Here we search for the biaxial strain in the (11-20) plane that brings the volume per atom of YAlPd (P-62m) to 20.1 Å³ within 0.1 Å³, using PBE in VASP 6.6.1. Only -3, -2, -1 and 0 % can be chosen as settings for a run.

We begin with −3 %, which gives 19.6 Å³.

So far the result is too low. We know that stretching a crystal usually gives it more volume, and this tells us which side to move to. The next setting is −1 %, and it gives 19.9 Å³.

The linear estimate from the two latest results is about +0.3 %. The closest setting to that is 0 %, which gives 20.1 Å³.

This matches the target of 20.1 Å³ within the tolerance, so the search stops after three runs.